This search fixes the thickness of a film with (110) faces for which NbMo (CsCl type) reaches a density of states near the Fermi level of 0.84 states/eV per atom, give or take 0.01 states/eV per atom. Calculations: WC, SIESTA 5.4.2. We take structures that were relaxed beforehand with r2SCAN, not with the method of these calculations. The only settings we can calculate are 6.8, 9, 11.3 and 13.6 Å.

Starting point 6.8 Å. Result: 1.18 states/eV per atom.

The value from the first run, at an end of the range, is too high. The search therefore continues on the remaining side with 9 Å, and the result is 0.87 states/eV per atom.

The last step goes the right way but not far enough. We move on to 11.3 Å and get 0.84 states/eV per atom.

This is within the tolerance, so the search stops here.